For ZnS (zinc blende), the strain along [001] under uniaxial stress is sought at which the volume per atom equals 20.18 Å³ to within 0.01 Å³. The calculations employ PET-OMat-S and were run in UPET. The available settings are limited to -3, -2, -1 and 0 %, and calculations at intermediate values are not possible.

The initial run was made at 0 % and produced 20.20 Å³. Because stretching a crystal usually gives it more volume, a value that is too high indicates which side of the range to pursue. The run at -1 % was chosen on that basis and yields 20.15 Å³. Between the neighbouring settings -1 % and 0 % the result passes the target of 20.18 Å³, yet neither setting lies within the tolerance. The nearest result is that of 0 %, namely 20.20 Å³. Interpolating linearly, the target would be reached at roughly -0.4 %.